Finding the biaxial strain in the (0001) plane that gives Zr2PtS6 (P-31m) a chosen density

We look for the biaxial strain in the (0001) plane at which the density of Zr2PtS6 (P-31m) reaches 4.860 g/cm³, within 0.009 g/cm³, using rev-vdW-DF2 in VASP 6.6.1. The available settings are -1, 0, +1 and +2 %, and runs are limited to these.

Starting at +2 %, the calculation yields 4.741 g/cm³.
The value so far is too low. Since stretching a crystal usually lowers its density, the next run uses +1 %, which gives 4.798 g/cm³.
Drawing a straight line through the last two points puts the target near -0.1 %. We run the closest available setting, 0 %, and get 4.857 g/cm³.
The target of 4.860 g/cm³ is thus met within the tolerance after three runs.